Among 12 chlorine-doped crystals, one is sought whose substitution energy lies within 0.20 eV of 4.47 eV. Candidates are calculated one after the other, using MACE-MPA-0 in MACE 0.3.16. The table lists the distance to the site's neighbours of each candidate, taken from earlier calculations.

| candidate | crystal structure | defect | mean distance to neighbours (Å) |
|---|---|---|---|
| CuBiSeO | P4/nmm | Cl-doped, cell of 32 atoms | 3.225 |
| W2C | Pbcn | Cl-doped, cell of 24 atoms | 2.379 |
| YB2 | P6/mmm | Cl-doped, −1% biaxial strain in the (0001) plane, cell of 24 atoms | 2.323 |
| Zn2CdSeS2 | Imm2 | Cl-doped, cell of 30 atoms | 2.677 |
| NbN | NiAs type | Cl-doped, cell of 36 atoms | 2.433 |
| Sn4Se7S | – | Cl-doped, sheet, cell of 36 atoms | 2.809 |
| Ga2CuAsSe2 | I-4m2 | Cl-doped, cell of 30 atoms | 2.813 |
| MgSe | wurtzite | Cl-doped, cell of 36 atoms | 2.788 |
| Zr3O | R-3c | Cl-doped, cell of 32 atoms | 2.470 |
| Zn5Cd2Se2S5 | R3m | Cl-doped, cell of 42 atoms | 2.690 |
| NbAsP | C2/m | Cl-doped, cell of 36 atoms | 2.473 |
| BeCd5Se3S3 | P3m1 | Cl-doped, cell of 48 atoms | 2.802 |

Earlier results for chlorine-doped crystals show that a larger distance to the site's neighbours mostly goes with a lower substitution energy. This guides the choice of candidates.

Cl-doped CuBiSeO is calculated first. It gives -0.71 eV. The value falls short. Moving to a smaller distance to the site's neighbours, the next candidate is Cl-doped Zr3O (2.470 Å). It gives 4.60 eV. This crystal is the match. The search took two runs.